**Search among crystals that contain aluminium for a given minimum direct gap**

Target: a minimum direct gap of 3.984 eV, within 0.100 eV, among 11 crystals that contain aluminium. Each candidate is calculated separately with HSEsol in VASP. All structures had been relaxed with PBE+D3(BJ) before these calculations. Each candidate is listed with its mean atomic mass, which is already known.

| candidate | mean atomic mass (u) |
|---|---|
| Al4Te2SeS (P3m1) | 59 |
| AlBP2 (P-6m2) | 25 |
| MgAl2H8 (P-3m1) | 8 |
| Al2PBrCl2 (P2/m) | 39 |
| AlIn2B3N6 (P-6) | 31 |
| Al2TeSe (R3m) | 65 |
| AlGa2B3N6 (P-6) | 24 |
| AlBiS3 (P3m1) | 66 |
| ScAlO3 (P3m1) | 24 |
| AlB5N6 (P-6m2) | 14 |
| AlInSe3 (Cm) | 76 |

Trend for crystals that contain aluminium from earlier results: higher mean atomic mass, mostly smaller minimum direct gap. The search follows this trend. Starting with Al2PBrCl2 gives 2.680 eV. The result is too low. AlGa2B3N6, with a lower mean atomic mass of 24 u, follows and gives 3.791 eV. Since the result falls short of the target, the search turns to AlB5N6, whose mean atomic mass is lower, at 14 u. Its result is 3.999 eV. This is within the tolerance of the target, so this crystal is the one sought.